At which thickness of a film with (11-20) faces does the density of states near the Fermi level of CoCu (WC type) come to 1.05 states/eV per atom, within 0.01 states/eV per atom? This is determined with PBE in GPAW. The crystal structures had been relaxed beforehand with PBEsol. No settings other than 4.9, 6.1, 7.4 and 8.6 Å were considered in the runs.

Starting at 4.9 Å, a value of 1.09 states/eV per atom is obtained. The first run was made at the extreme setting and gave a value that is too high, so only settings on one side remain. The next run, at 7.4 Å, gives 1.02 states/eV per atom. As the target falls between the values obtained at 4.9 Å and 7.4 Å, 6.1 Å is chosen next, lying between them. The result is 1.04 states/eV per atom. The target of 1.05 states/eV per atom is met within the tolerance, and the search is stopped.

The runs are summarised in the following table, in the order in which they were carried out.

| thickness (Å) | DOS within 0.2 eV of the Fermi level (states/eV per atom) |
|---|---|
| 4.9 | 1.09 |
| 7.4 | 1.02 |
| 6.1 | 1.04 |